## Looking through crystals of space group Cm for the right band gap

Which of the 15 crystals of space group Cm has a band gap of 3.442 eV, give or take 0.100 eV? I checked one candidate at a time with mBJ calculations in VASP. Before these calculations, I relaxed the structures with PBEsol.

Here are the known values of the mean atomic mass for all the candidates.

```
candidate,mean atomic mass (u)
MgHg3Se2S2,106.02
HfVO4,48.90
Ga5InN6,45.62
Mg2ZnCdO4,36.30
MnHgS2,79.91
MnZnS2,46.11
ScGa5N6,39.80
Ti3GeO8,28.69
Al3In3As2P4,58.26
MnZnTe2,93.88
Co2WSnO7,48.40
ScGa2InO6,39.52
Al3As2P,43.63
SiGeSn2N4,49.27
MnCdS2,57.87
```

Earlier results for crystals of space group Cm show that those with a higher mean atomic mass mostly have a smaller band gap, so I used that to guide the choice.

Mg2ZnCdO4 came first and gave 2.648 eV.

To bring the value up, I chose Ti3GeO8, with a lower mean atomic mass of 28.69 u, and it gave 3.444 eV.

That matches the target of 3.442 eV, so the search among the crystals ended here after two runs.